# Search among crystals of space group Fm-3m for a crystal with a given density of states near the Fermi level

Which of 8 crystals of space group Fm-3m has a density of states near the Fermi level of 0.34 states/eV per atom, within 0.04 states/eV per atom? I calculate the density of states near the Fermi level candidate by candidate with PBE in Elk 10.4.9. For the structures, I used those obtained earlier by relaxation with PBEsol. For every candidate I already have the mean atomic mass:

| candidate | mean atomic mass (u) |
|---|---|
| AuPt7 | 195.3 |
| Li3Ag | 32.2 |
| ZnHg3 | 166.8 |
| Li3Pb | 57.0 |
| NbW3 | 161.1 |
| AgPt7 | 184.2 |
| CuPt7 | 178.6 |
| Ta3Nb | 158.9 |

Earlier results for crystals of space group Fm-3m show that those with a higher mean atomic mass mostly have a higher density of states near the Fermi level. I use this to guide the choice of the next candidate.

Run 1: Ta3Nb, with a density of states near the Fermi level of 1.36 states/eV per atom. The last value is too high. I continue with Li3Ag, whose mean atomic mass of 32.2 u is lower, and get 0.37 states/eV per atom. This crystal is the one I was looking for, so the search ends here.